### Adjusting strain along [001] under uniaxial stress to reach a set mean nearest-neighbour distance for Nb3Sb (Pm-3n)

For Nb3Sb (Pm-3n), the strain along [001] under uniaxial stress giving a mean nearest-neighbour distance of 2.6904 Å within 0.0020 Å is sought by calculation (r2SCAN, the unnamed code). Settings that can be run are limited to -3.6, -2.4, -1.2 and 0 %.

Run 1, at 0 %, gives 2.7184 Å. So far the value is too high. The next run uses -1.2 %, chosen because stretching a crystal usually moves its atoms apart. It gives 2.7042 Å. The last two runs, joined by a straight line, put the target near -2.4 %. At -2.4 %, the nearest setting, the result is 2.6902 Å. The target was 2.6904 Å, and this result is within tolerance. Done.

Runs, in chronological order:

```
strain (%)	mean nearest-neighbour distance (Å)
0	2.7184
-1.2	2.7042
-2.4	2.6902
```